Using PBE+D3(BJ) in CP2K, the effective electron mass of 9 crystals that contain strontium is calculated one candidate at a time until one lies within 0.010 mₑ of 0.041 mₑ. Before these calculations, all structures had been relaxed with PBE.

The minimum direct gap of each candidate, known from earlier calculations, is listed below.

```
candidate     structure  minimum direct gap (eV)
SrSn2PbO6          Amm2                     1.95
SrCa2F6            Immm                     7.07
SrMg2P2           P-3m1                     2.13
SrMg2Bi2          P-3m1                     0.55
SrMg2Sb2          P-3m1                     1.50
Sr2NF              R-3m                     1.62
Sr3SiSe            P3m1                     0.63
BaSr2MgGe2O8      P-3m1                     3.66
SrMg2As2          P-3m1                     1.44
```

For crystals that contain strontium, earlier results indicate that the effective electron mass is mostly larger where the minimum direct gap is larger. The choice of candidates follows this. The search begins with BaSr2MgGe2O8. Its effective electron mass is 0.376 mₑ. The value is too high, so we turn to Sr3SiSe, whose minimum direct gap is smaller at 0.63 eV. Its result is 0.195 mₑ. The result exceeds the target. The next candidate therefore has a smaller minimum direct gap: SrMg2Bi2 (0.55 eV), which gives 0.039 mₑ. With a result inside the tolerance, this is the crystal sought, found after three runs.